An effective hole mass of 0.47 mₑ, to within 0.06 mₑ, is sought among 10 crystals that contain sodium. One candidate at a time is calculated with HSE06 in VASP. The band gap of each candidate is known from earlier calculations and is listed in the following table.

| candidate | structure | band gap (eV) |
|---|---|---|
| Na2InH4BrO4 | P4/nmm | 4.8 |
| NaGa2AgSe4 | I-4 | 2.1 |
| NaAl2AgSe4 | I-4 | 2.8 |
| CsNa2As | Heusler | 1.2 |
| Na2AlBSe4 | I-4 | 3.7 |
| Na2InH4IO4 | P4/nmm | 4.4 |
| NaTaO2 | P6_3/mmc | 2.3 |
| Na2InH4O4F | P4/nmm | 5.1 |
| CsNa2Sb | Heusler | 1.2 |
| Na2BiSbO4 | C2 | 2.2 |

Earlier results for crystals that contain sodium show that a larger band gap mostly goes with a larger effective hole mass. This is used to guide the choice of candidates. The first candidate is CsNa2As, and its effective hole mass comes out as 0.26 mₑ. As the value lies below the target, NaGa2AgSe4 is selected, having a larger band gap of 2.1 eV. It gives 0.45 mₑ. This crystal is accordingly taken as the one that was looked for, and no further crystals are examined.